To find the strain along [1-100] under uniaxial stress giving SiC (P3m1) a volume per atom of 10.493 Å³ (tolerance 0.020 Å³), a series of r2SCAN calculations was carried out in VASP. Results can only be obtained for -2, -1, 0, +1 and +2 %.

At 0 %, the first calculation gives 10.325 Å³. At this stage the result is too low. It is known that stretching a crystal usually gives it more volume, so the search moved to +2 %, which gave 10.479 Å³. This lies within the tolerance, so the search ends here.